Selection among films with (10-10) faces by surface energy

The question is which of 10 films with (10-10) faces has a surface energy of 0.601 J/m², within 0.080 J/m². The surface energy is calculated for one candidate at a time with PBE in VASP.

For each candidate, the table below gives the mean nearest-neighbour distance obtained in previous calculations.

| candidate | crystal structure | film | mean nearest-neighbour distance (Å) |
|---|---|---|---|
| Zr2HfN3(10-10) | P-3m1 | 11.2 Å | 2.1815 |
| AuSn(10-10) | NiAs type | 7.6 Å | 2.8320 |
| MgCd2Se3(10-10) | P6_3mc | 11.3 Å | 2.5977 |
| TiSiC2(10-10) | P6_3mc | 13.8 Å | 1.8968 |
| CoIr(10-10) | NiAs type | 6.9 Å | 2.5458 |
| MgO(10-10) | P6_3/mmc | 15.2 Å | 2.0131 |
| NiPt(10-10) | R-3m | 6.3 Å | 2.5067 |
| InP(10-10) | wurtzite | 3.6 Å | 2.5164 |
| TiNbC2(10-10) | R-3m | 3.6 Å | 2.0578 |
| PtSb(10-10) | NiAs type | 7.3 Å | 2.7319 |

Among films with (10-10) faces, a larger mean nearest-neighbour distance has mostly gone with a lower surface energy in earlier results, and the choice is made accordingly.

Starting with MgO(10-10), one obtains 1.073 J/m². This is too high, so a crystal with a larger mean nearest-neighbour distance is taken next: Zr2HfN3(10-10), with a mean nearest-neighbour distance of 2.1815 Å. It gives 2.375 J/m². The rule of thumb fails for Zr2HfN3(10-10), whose result moved away from the target. Factors other than the mean nearest-neighbour distance evidently contribute, and further candidates are examined. Since the value is too high, the search moves to a larger mean nearest-neighbour distance and takes AuSn(10-10) (2.8320 Å), which yields 0.535 J/m². With this result the search among the crystals is complete, after three runs.